We look for the strain along [010] under uniaxial stress that gives TaNbO5 (Pmn2_1) a volume per atom of 14.356 Å³, within 0.009 Å³, using MACE-MPA-0 calculations in MACE 0.3.16. The settings that can be run are -1, -0.5, 0, +0.5 and +1 %, and nothing in between.

Starting at +0.5 %, the result is 14.492 Å³. So far the result is too high, and it is known that stretching a crystal usually gives it more volume. The search therefore continues with -0.5 % and obtains 14.399 Å³. From a linear estimate based on the last two runs, the target lies near -0.96 %. The closest setting we can use is -1 %, giving 14.354 Å³. With this, the result is within the tolerance and we stop after three runs.